It was to be determined at which biaxial strain in the (001) plane the strain normal to the plane of Al2B3Sb5 (I-4m2) comes to -0.299 % within 0.070 %. Calculations were performed with VASP at the PBE level. Runs are available at -1, -0.5, +0.5 and +1 % only.

At +1 %, a value of -0.696 % was obtained in the first run. So far the result is too low. It is known that a crystal that is stretched in a plane usually gets thinner across it. Accordingly, +0.5 % is chosen as the next setting, and -0.347 % is obtained. The tolerance is met, and the search is concluded with two runs in total.